For SnSb2Te2S2 (single layer), the biaxial strain in its plane is sought at which the mean nearest-neighbour distance equals 2.8482 Å, within 0.0006 Å. Calculations with PET-OMAD-S, carried out in UPET, provide the answer. Only the settings -1, -0.5, 0, +0.5 and +1 % are accessible to calculation.

The search begins at 0 %, where the value obtained is 2.8545 Å. The next run uses -0.5 % and gives 2.8513 Å. This setting was chosen because the value so far was too high, and stretching a crystal usually moves its atoms apart. According to a straight line through the last two points, the target lies at about -0.98 %. Of the available settings, -1 % is nearest. It yields 2.8479 Å. The deviation from the target is within the tolerance, and the search ends here.